### In-plane stress of ZrO2 (P4_2/nmc) as a function of biaxial strain in the (001) plane

The target is an in-plane stress of -11.4 GPa for ZrO2 (P4_2/nmc), within 1.0 GPa. I varied the biaxial strain in the (001) plane and calculated each setting with vdW-DF-cx in SIESTA 5.4.2. The runs are limited to -2, -1, +1 and +2 %.

At +2 %, the first result is 10.5 GPa. Right now the value is too high. Since more stretching needs more tensile stress, I moved to -1 %. The value there is -5.8 GPa. The linear estimate from the last two runs is about -2.0 %. I used -2 %, the closest setting, and got -12.0 GPa. That is within the tolerance, so the search stops here.